Screening crystals that contain cobalt for a target net spin moment per atom

Using vdW-DF-cx in VASP 6.6.1, we calculate the net spin moment per atom of 9 crystals that contain cobalt in sequence until one reaches 0.28 μB within 0.06 μB. These calculations start from structures relaxed with PBE. The table lists the density of states near the Fermi level for every candidate, taken from previous calculations.

| candidate | structure | DOS within 0.2 eV of the Fermi level (states/eV per atom) |
|---|---|---|
| Fe5Co2Ni2Pd | P4/mmm | 1.18 |
| Ba2CoMoO6 | Fm-3m | 0.47 |
| Fe7CoN2 | P4/mmm | 1.12 |
| Ga2FeCo | Pmc2_1 | 0.86 |
| FeCoB2 | Pmc2_1 | 0.58 |
| FeCoC2 | Pmc2_1 | 0.58 |
| Al2FeCo | Pmc2_1 | 0.88 |
| Fe2CoPd | P4/mmm | 0.76 |
| Al2CoCu | P4/mmm | 0.43 |

Earlier results for crystals that contain cobalt show that a higher density of states near the Fermi level mostly goes with a larger net spin moment per atom, which guides the choice of candidates.

The first candidate is Al2CoCu, with a net spin moment per atom of 0.09 μB. Too low: the next candidate needs a higher density of states near the Fermi level. Ba2CoMoO6, at 0.47 states/eV per atom, yields 0.30 μB. The search concludes with this crystal, which matches the target.